This entry looks for a density of 8.9 g/cm³, to within 0.3 g/cm³, among 12 crystals that contain manganese, calculating one candidate at a time with PBE in GPAW. The mean atomic mass of each candidate is already known and is listed below.

```json
[
  {"candidate": "HfVMn", "structure": "Imma", "mean atomic mass (u)": 94.79},
  {"candidate": "Mn2CdSnO6", "structure": "R3", "mean atomic mass (u)": 43.70},
  {"candidate": "YMnO3", "structure": "P6_3/mmc", "mean atomic mass (u)": 38.37},
  {"candidate": "MnFeCoPt", "structure": "Amm2", "mean atomic mass (u)": 91.20},
  {"candidate": "MnF2", "structure": "rutile", "mean atomic mass (u)": 30.98},
  {"candidate": "Mn2Co2N", "structure": "Cmmm", "mean atomic mass (u)": 48.35},
  {"candidate": "MnNi6Pd", "structure": "P4/mmm", "mean atomic mass (u)": 64.19},
  {"candidate": "MnAs", "structure": "Pnma", "mean atomic mass (u)": 64.93},
  {"candidate": "HfMn6Ge2Sn4", "structure": "P6/mmm", "mean atomic mass (u)": 86.79},
  {"candidate": "MgMnAs2", "structure": "R3m", "mean atomic mass (u)": 57.27},
  {"candidate": "YMn6Ge6", "structure": "P6/mmm", "mean atomic mass (u)": 65.72},
  {"candidate": "MnCr3GaSn", "structure": "P4mm", "mean atomic mass (u)": 66.56}
]
```

Within crystals that contain manganese, earlier results mostly pair a higher mean atomic mass with a higher density. The selection follows this. Mn2CdSnO6 is calculated first and gives 6.1 g/cm³. With the value too low, MnCr3GaSn comes next for its higher mean atomic mass of 66.56 u, and it gives 8.3 g/cm³. Since this falls short, a candidate with a higher mean atomic mass is chosen: HfMn6Ge2Sn4 (86.79 u), which returns 9.0 g/cm³. This is the crystal we were looking for, so the search stops here.